The task was to set the strain along [010] under uniaxial stress so that Cu3Sn (Pmmn) had a uniaxial stress of 1.90 GPa, within 0.30 GPa. Calculations with PET-OMAD-S in UPET 0.3.1 answered it. The available settings were -2.4, -1.2, +1.2 and +2.4 %. No others could be used.

The first run was at +1.2 %. It gave 1.24 GPa.

So far the result was too low. It is known that more stretching needs more tensile stress. That pointed to +2.4 % as the next setting. The run gave 2.09 GPa. The target was 1.90 GPa, and this result fell within the tolerance. The search ended.